# Finding a crystal with a chosen effective hole mass among crystals of three elements

The task is to find a crystal among 8 crystals of three elements whose effective hole mass is 0.98 mₑ. A deviation of 0.09 mₑ is allowed. We calculate one candidate after another with WC in FLEUR. The crystal structures were relaxed beforehand with HSE06.

Previous calculations provide the band gap for all candidates. They are listed in the following table.

| candidate | structure | band gap (eV) |
|---|---|---|
| Cs2PtCl6 | Fm-3m | 2.123 |
| MgBeC | half-Heusler | 0.893 |
| ScInS2 | P6_3/mmc | 0.416 |
| Ca2GeO4 | I4/mmm | 3.271 |
| SrMgO2 | P4/mmm | 1.871 |
| ScAlO3 | R-3c | 3.992 |
| AuIrS2 | R-3m | 0.938 |
| Rb2PtCl6 | Fm-3m | 1.976 |

For crystals of three elements, earlier results link two properties. A larger band gap mostly comes with a larger effective hole mass. We pick candidates with this in mind.

1. The first calculation is for ScInS2. It gives 0.29 mₑ.
2. This is too low. So we pick a crystal with a larger band gap: AuIrS2, with 0.938 eV. It gives 0.60 mₑ.
3. A straight line through the last two results puts the target at a band gap of about 1.578 eV. Of the remaining candidates, SrMgO2 comes nearest, with 1.871 eV. It gives 1.04 mₑ.

The result is close enough to the target. This crystal is the answer.